# Searching crystals that contain gallium for a target band gap

The runs below search 12 crystals that contain gallium for one with a band gap of 0.895 eV, within 0.100 eV. Candidates are taken in turn, and each is calculated with G0W0@PBE in VASP. Structural relaxation was done in a separate, earlier step with PBEsol, and the values here were computed on the resulting structures. Before any calculation of the target property, the mean atomic mass of every candidate was already available, as listed below.

```
candidate     structure  mean atomic mass (u)
Ga2HgS4             I-4                 66.90
ScAl2GaN4            Pm                 28.08
Ga5InSbAs2P3         Pm                 69.00
Al2Ga2SbAs3          C2                 67.49
Al2GaBAs4         P-42m                 54.27
ScGaInN3           Imm2                 45.25
AlGa2SbP2            Cm                 58.36
YAl2GaN4          P-42m                 33.58
Sc2AlGa3PN5          P3                 35.59
AlGa2InAsP3          Pm                 56.14
Ga3InS4              Pm                 56.53
GaBN2               R3m                 27.14
```

Earlier results for crystals that contain gallium show that those with a higher mean atomic mass mostly have a smaller band gap, and this guided the choice of candidates.

The search begins with Al2GaBAs4, and the calculation gives 1.030 eV.

The result is too high. A crystal with a higher mean atomic mass is chosen next, namely AlGa2InAsP3, with 56.14 u, and the calculation gives 1.662 eV.

Contrary to the rule of thumb, AlGa2InAsP3 took the value further from the target. The mean atomic mass evidently does not decide the outcome by itself, and the search goes on. Since the value lies above the target, the search moves to a higher mean atomic mass and takes Al2Ga2SbAs3 (67.49 u), which yields 1.431 eV.

Being above the target, this calls for a higher mean atomic mass. The next candidate is therefore Ga5InSbAs2P3, whose mean atomic mass of 69.00 u leads to 0.963 eV.

With this the search ended, since this crystal meets the target of 0.895 eV, after four runs in total.